The search looks among 10 germanium-doped crystals that contain selenium for one with a substitution energy of 0.70 eV ± 0.04 eV. Candidates are calculated one by one with PET-OMat-S+D3(BJ) in UPET. Earlier calculations give the change in volume per atom of each candidate, listed below.

| candidate | crystal structure | defect | change in volume (%) |
|---|---|---|---|
| GaIn3Te2Se2 | P3m1 | Ge-doped, cell of 32 atoms | -1.5 |
| InBi3Se6 | Cm | Ge-doped, cell of 30 atoms | -2.0 |
| Ga2In2Se3S | P3m1 | Ge-doped, cell of 32 atoms | 0.2 |
| Sb4Te3Se3 | P-1 | Ge-doped, cell of 30 atoms | -1.5 |
| Al2TeSe | P3m1 | Ge-doped, cell of 32 atoms | -0.1 |
| AlGaIn2Se3S | P3m1 | Ge-doped, cell of 32 atoms | 1.4 |
| Ga2TeSe | P6_3mc | Ge-doped, cell of 32 atoms | -0.1 |
| Al3Tl3TeSe5 | Cm | Ge-doped, cell of 36 atoms | 0.0 |
| MgSe | zinc blende | Ge-doped, cell of 54 atoms | 0.8 |
| Al4Se3S | P3m1 | Ge-doped, cell of 32 atoms | -0.4 |

Earlier results show a trend for germanium-doped crystals that contain selenium. Those whose change in volume per atom is larger mostly have a higher substitution energy, and this guides the selection. Candidate 1, Ge-doped InBi3Se6, yields 0.49 eV. Since the value is below the target, the next candidate has a larger change in volume per atom: Ge-doped GaIn3Te2Se2 at -1.5 %, giving 0.73 eV. The target of 0.70 eV is reached with Ge-doped GaIn3Te2Se2, at 0.73 eV, after two runs.